### A screen of sheets that contain selenium for a given minimum direct gap

This record asks which of 8 sheets that contain selenium has a minimum direct gap of 1.173 eV, to within 0.050 eV. The minimum direct gap is calculated for one candidate at a time with PBE+D3(BJ) in the unnamed code. Values of mean nearest-neighbour distance from earlier calculations are listed for every candidate below.

| candidate | form | mean nearest-neighbour distance (Å) |
|---|---|---|
| HfPt2Se6 | single layer | 2.543 |
| Hg3AsSe3SI | 2 layers | 2.525 |
| Bi2Sb4Te7Se2 | 2 layers | 2.978 |
| W3Se2S4 | single layer | 2.436 |
| Zr3HfSe8 | 3 layers | 2.678 |
| GeSnSe3S | 4 layers | 2.545 |
| HfSe2 | parallel, Se over Se | 2.673 |
| MgSbSe3 | 2 layers | 2.561 |

Among sheets that contain selenium, a larger mean nearest-neighbour distance has mostly gone with a smaller minimum direct gap in earlier results. The search used this as a guide.

Starting with W3Se2S4, the calculated minimum direct gap is 1.849 eV.

As the result exceeds the target, the next candidate has a larger mean nearest-neighbour distance. HfSe2 (2.673 Å) yields 1.431 eV.

With the result too high, the next choice is Zr3HfSe8, which has a larger mean nearest-neighbour distance (2.678 Å). The calculation gives 0.250 eV.

The search ended without a match. On the results gathered and the rule that guided the search, the wanted crystal should have a mean nearest-neighbour distance between 2.673 Å and 2.678 Å, but none of the untried candidates falls in that range. The closest result was that of HfSe2, at 1.431 eV.